The target was a band gap of 4.29 eV for AlGaN2O8 (C2), within 0.01 eV, reached by varying the biaxial strain in the (001) plane. The calculations used PBE in Quantum ESPRESSO. Runs were possible only at -1.6, -0.8, 0, +0.8 and +1.6 %.

The first run, at 0 %, gave 4.25 eV. One run below the target left the direction open, so the next was made at +0.8 %. It gave 4.22 eV. A straight line through the last two runs reached the target at about −1.07 %. The nearest available setting, −0.8 %, gave 4.27 eV. A straight line through the two latest runs gave about −1.44 % for the target, so the next run was at −1.6 %, the closest available. It gave 4.29 eV. This was close enough to 4.29 eV to end the search. In total it took four runs.

The runs were carried out in the following order.

| strain (%) | band gap (eV) |
|---|---|
| 0 | 4.25 |
| 0.8 | 4.22 |
| −0.8 | 4.27 |
| −1.6 | 4.29 |